We search among 10 films with (10-10) faces that contain gold for one with a surface energy of 1.060 J/m² within 0.020 J/m², computing one candidate after the other with PET-OMAD-S in UPET. From earlier calculations we already know the mean nearest-neighbour distance of every candidate. The table collects these values.

```
candidate        crystal structure    film  mean nearest-neighbour distance (Å)
AuPdSn2(10-10)               P-3m1   3.7 Å                                 2.67
AuSn(10-10)              NiAs type  15.3 Å                                 2.80
CuAuSb2(10-10)               P-3m1  14.9 Å                                 2.65
CuAu2Sn3(10-10)              P-3m1   3.7 Å                                 2.66
LiAuSn2(10-10)               P-3m1   7.4 Å                                 2.70
LiAuSn(10-10)             P6_3/mmc   4.1 Å                                 2.74
BaAu5(10-10)                P6/mmm   8.0 Å                                 2.81
CuAuSn2(10-10)               P-3m1   3.7 Å                                 2.63
LiAuF6(10-10)                  R-3   4.3 Å                                 1.82
AuPd2Te6(10-10)              P-31m  12.3 Å                                 2.65
```

To choose candidates, we use a trend from earlier results: among films with (10-10) faces that contain gold, a larger mean nearest-neighbour distance mostly comes with a higher surface energy.

The search begins with LiAuSn(10-10) and obtains 1.008 J/m². We need a larger mean nearest-neighbour distance and take BaAu5(10-10), with 2.81 Å. It returns 1.062 J/m². The answer is BaAu5(10-10): its value of 1.062 J/m² meets the target of 1.060 J/m² after two runs.